## Finding the strain along [001] under uniaxial stress at which ZnTe (zinc blende) attains a target transverse strain

The question here is at which strain along [001] under uniaxial stress the transverse strain of ZnTe (zinc blende) reaches -0.53 %, within 0.06 %. I answered it with PBE calculations in VASP. I could run the calculations only at the following settings: -1.6, -0.8, +0.8 and +1.6 %.

A first run at -1.6 % resulted in 0.57 %. The last result was too high, and because a crystal that is stretched in one direction usually shrinks across it, the following run used -0.8 %. It returned 0.29 %. A straight line through the last two runs reaches the target at about +1.54 %. The nearest available setting is +1.6 %, and it gave -0.54 %. This is within the tolerance, so the search ended there after three runs.